Among 11 crystals of space group Pm, a crystal with a maximum zone-centre phonon frequency without LO shift of 952.9 cm⁻¹, within 20.0 cm⁻¹, was sought. Candidates were calculated one after another using MACE-MPA-0 in MACE. Values of mean atomic mass, available in advance for all candidates, are listed here.

| candidate | mean atomic mass (u) |
|---|---|
| Zr2HfNiSi4 | 66.50 |
| FeCo2NiB4 | 34.46 |
| Al3Ga2InN6 | 34.94 |
| Co2NiPtB4 | 51.86 |
| Pt3RuSi2Ge2 | 110.97 |
| Al4Te2SeS | 59.27 |
| Si3Ge2SnN8 | 32.88 |
| HfV2NiSi4 | 56.43 |
| TiSbTe2Se2 | 97.13 |
| CoPt3SiGe3 | 111.27 |
| Cu2Ag10Sn3Sb | 105.23 |

The choice was guided by earlier results for crystals of space group Pm: in most of them, a higher mean atomic mass came with a lower maximum zone-centre phonon frequency without LO shift.

1. For the first candidate, Zr2HfNiSi4, the calculated maximum zone-centre phonon frequency without LO shift was 395.1 cm⁻¹.
2. Since the last result fell short of the target, Si3Ge2SnN8 was tried next, as its mean atomic mass of 32.88 u was lower. It gave 946.4 cm⁻¹.

This crystal was within the tolerance of the target, and the search ended after two runs.